Calculations with rSCAN in VASP, carried out for one candidate at a time, are used to find which of 11 crystals that contain aluminium has a minimum direct gap of 2.80 eV within 0.10 eV. A relaxation with PBE preceded these calculations and supplied the crystal structures.

The following table gives the known mean atomic mass of every candidate.

```
candidate   structure  mean atomic mass (u)
AlGa4P5         I-4m2                    46
LaScAl2O6       P-3m1                    33
AlIn4N5          R-3m                    56
Al2InAs2P        Imm2                    58
AlGa4Sb5        I-4m2                    91
NaAlH4          I-4m2                     9
AlGa4As5        I-4m2                    68
AlInO3            R3c                    38
AlGa4N5         I-4m2                    38
ScAlO3            R32                    24
Al2Ga3InN6       P3m1                    38
```

Earlier results for crystals that contain aluminium show that those with a higher mean atomic mass mostly have a smaller minimum direct gap. This trend guides the choice of candidates.

The initial calculation, for Al2Ga3InN6, yields 1.25 eV. Since the result is too low, NaAlH4 is chosen next for its lower mean atomic mass (9 u). Its calculation yields 2.77 eV. The result matches the target of 2.80 eV within the tolerance, so this is the crystal that was looked for.